Target: a transverse strain of 0.71 % for Ba3SnO (Pm-3m), within 0.07 %. Setting: strain along [001] under uniaxial stress. Method: PBEsol in Quantum ESPRESSO 7.5. Calculations are available only at -3, -1.5, +1.5 and +3 %.

The search begins at +1.5 %, with a result of -0.32 %. The value so far is too low. Since a crystal that is stretched in one direction usually shrinks across it, the next run uses -3 %. It gives 0.74 %.

The result lies within the tolerance. The search ends after two runs. An interpolation between the runs places exactly 0.71 % at about -2.87 %.